The question addressed here is the biaxial strain in the (001) plane needed for the density of InWO4 (Cmmm) to reach 8.01 g/cm³ within 0.01 g/cm³. It is answered by TPSS calculations run in VASP. Calculations are available only at 0, +1, +2 and +3 %.

At 0 %, the starting point, the value is 8.09 g/cm³. It is known that stretching a crystal usually lowers its density. Given a result that is too high, the search continued with +1 %, which gave 8.01 g/cm³. With this result inside the tolerance, the search is complete.